For HfSnTe2Se2 (Pm), the biaxial strain in the (001) plane required to bring the volume per atom to 29.0 Å³, within 0.1 Å³, was established by a series of rev-vdW-DF2 calculations with VASP 6.6.1. The search is limited to the values -3, -2, -1 and 0 %, at which calculations can be performed.

A value of 29.3 Å³ resulted from the initial run at 0 %. The value obtained so far was too high. Since stretching a crystal usually gives it more volume, the search moved to −1 %, which gave 29.0 Å³. This is within the tolerance, and the search was therefore ended.